This search targets an elastic constant C12 of 145.4 GPa, within 4.0 GPa, among 10 crystals of the CsCl type that contain iron. Each candidate is calculated separately with PBEsol in VASP.

The candidates and their formation energy, as obtained in earlier calculations, are:

```
candidate  formation energy (eV/atom)
VFe                           −0.1671
FeSn                           0.1944
MnFe                           0.0819
FePt                          −0.0102
AlFe                          −0.3648
TiFe                          −0.4805
FeSi                          −0.6408
GaFe                          −0.1417
FePd                           0.1103
FeRu                           0.2088
```

Guided by earlier results for crystals of the CsCl type that contain iron, in which the elastic constant C12 is mostly higher where the formation energy is higher, the search proceeds accordingly.

The first candidate is MnFe, with an elastic constant C12 of 218.2 GPa.

To lower the result, the search moves to a lower formation energy with AlFe (−0.3648 eV/atom), which gives 145.5 GPa.

No further candidates need to be examined, since this crystal meets the tolerance.